## Finding a crystal with a target formation energy among crystals of space group P-6

We search 10 crystals of space group P-6 for a formation energy of -0.324 eV/atom, allowing 0.040 eV/atom. The formation energy of each candidate is computed separately with PW91 in VASP. Below is the mean nearest-neighbour distance of each candidate, as obtained in earlier calculations.

```
candidate  mean nearest-neighbour distance (Å)
Ta2VN3                                    2.06
TaIr6SiGe                                 2.60
Ni6As2P                                   2.30
Ta2NbN3                                   2.09
LiMgPt4                                   2.76
Ni6AsP2                                   2.30
TaPt6SiGe                                 2.52
Pd6Si2Ge                                  2.51
TaCo6SiGe                                 2.41
HfTa2N3                                   2.11
```

Candidates are chosen using a trend seen in earlier results for crystals of space group P-6. Those with a larger mean nearest-neighbour distance mostly show a higher formation energy. First, TaCo6SiGe: the result is -0.127 eV/atom. The result exceeds the target. We move to a smaller mean nearest-neighbour distance and take Ni6As2P (2.30 Å), which yields -0.314 eV/atom. This is within the tolerance, so this crystal is the one sought.